At which biaxial strain in the (0001) plane does the electronic permittivity of ScInN2 (P3m1) reach 6.72, to within 0.01? Calculations with revPBE+D3(BJ)-ATM in the unnamed code answer this. Runs are possible only at -3, -2, -1 and 0 %.

The first run, at -3 %, gives 6.65.
-2 % comes next and gives 6.68. The opening run, made at the end of the range, came out too low, which left only one direction to search.
On a linear estimate the target lies at about -0.7 %. The nearest setting that can be used is -1 %. It gives 6.73.
This is close enough, and the search ends.